This section follows a search for the biaxial strain in the (001) plane at which the in-plane stress of GaInSb2 (P-4m2) equals -0.4 GPa within 0.1 GPa, using LDA in GPAW 26.7.0. Runs exist for -1, -0.5, +0.5 and +1 % and for no other settings, so the question has to be answered on this grid.

A first calculation at -1 % yields -0.8 GPa. Our current result is too low. We know from physics that more stretching needs more tensile stress. This points to +0.5 % as the next setting, and the calculation gives 0.4 GPa. Drawing a straight line through the last two results, we expect the target near -0.50 %. We run the closest available setting, -0.5 %, and obtain -0.4 GPa. This result is close enough to the target of -0.4 GPa, and the search stops after three runs.